## Selecting one of the crystals that contain caesium by its volume per atom

Which of 14 crystals that contain caesium has a volume per atom of 28.61 Å³, within 1.00 Å³? To answer this, I calculated the volume per atom of one candidate after another with r2SCAN in GPAW 26.7.0.

Each candidate's mean atomic mass is known in advance, as shown in the table below.

```
candidate	mean atomic mass (u)
CsKPbH6O6 (R3)	32.08
Cs2InAgBr6 (Fm-3m)	96.79
CsO (Immm)	74.45
CsPbBr3 (cubic perovskite)	115.96
CsTaSe3 (P6_3mc)	110.15
CsNbO3 (Amm2)	54.76
Cs2LiInCl6 (Fm-3m)	60.03
Cs4Si3Se3 (Fmm2)	85.28
CsRbSe (P4/nmm)	99.12
CsKSn2P2 (P3m1)	78.56
Cs2InAgCl6 (Fm-3m)	70.12
CsMgI3 (P6_3/mmc)	107.58
Cs4TiSe4 (P-43m)	99.49
CsHgF3 (cubic perovskite)	78.10
```

I picked the next candidate using a trend seen in earlier results for crystals that contain caesium, where those with a higher mean atomic mass mostly also have a larger volume per atom.

1. For the first candidate, CsKSn2P2, the calculation gives 31.60 Å³.
2. Since the result exceeds the target, the next candidate has a lower mean atomic mass. I took Cs2InAgCl6 (70.12 u) and obtained 29.06 Å³.

That is within the tolerance of the target, and I stopped the search at this crystal.